At which biaxial strain in its plane does the mean nearest-neighbour distance of ZrTiTe4 (single layer) reach 2.7827 Å, within 0.0008 Å? I answer this with PBEsol calculations in VASP. Runs are available at -1.2, 0, +1.2 and +2.4 % and at no other settings.

Run one, at 0 %: 2.7864 Å.

The value so far is too high. Since stretching a crystal usually moves its atoms apart, I moved to -1.2 %, which gives 2.7822 Å.

This meets the target within the tolerance, which ends the search after two runs.